Here the target is a band gap of 2.52 eV for LiAlSn2O6 (R3), within 0.02 eV, and the quantity we vary is the biaxial strain in the (0001) plane. Calculations are done with PBEsol in Quantum ESPRESSO 7.5. Keep in mind that calculations are available only at -1.2, 0, +1.2 and +2.4 %, so the answer has to be one of these settings.

The first run, at +1.2 %, gives 2.35 eV. The value is below the target. With only one point we cannot yet tell the direction, so we try +2.4 %, which gives 2.17 eV.

From the last two runs, a linear estimate gives roughly +0.1 %. The closest available choice is 0 %, where we find 2.51 eV. This meets the target of 2.52 eV within the tolerance, so no further runs are needed.